# Setting the density of SrC2 (I4/mmm) by strain along [110] under uniaxial stress

For SrC2 (I4/mmm), we look for the strain along [110] under uniaxial stress that brings the density to 3.309 g/cm³, to within 0.005 g/cm³, using PBEsol calculations in Quantum ESPRESSO. For this, the options are -2, -1, 0, +1 and +2 %, with nothing outside that list.

The search opens with a run at −2 %. The result is 3.407 g/cm³. −1 % comes next, because the value is too high and stretching a crystal usually lowers its density. This run gives 3.381 g/cm³. By a linear estimate from the last two points, the target sits at about +1.8 %. The run at +2 %, the closest available, gives 3.306 g/cm³. This result is within tolerance, and the search is done.